## Tuning the mean nearest-neighbour distance of WMoTe2S2 (single layer) through the biaxial strain in its plane

Which biaxial strain in its plane gives WMoTe2S2 (single layer) a mean nearest-neighbour distance of 2.507 Å? A result within 0.001 Å counts as a hit. Runs are made with PET-OMAD-S in UPET. The runs are limited to 0, +1.2, +2.4 and +4.8 %.

The first setting tried is 0 %. It yields 2.498 Å. Our value is too low. It is known that stretching a crystal usually moves its atoms apart. This points to +2.4 % as the next setting. With +2.4 %, the value is 2.507 Å. The tolerance is met. The search took two runs in total.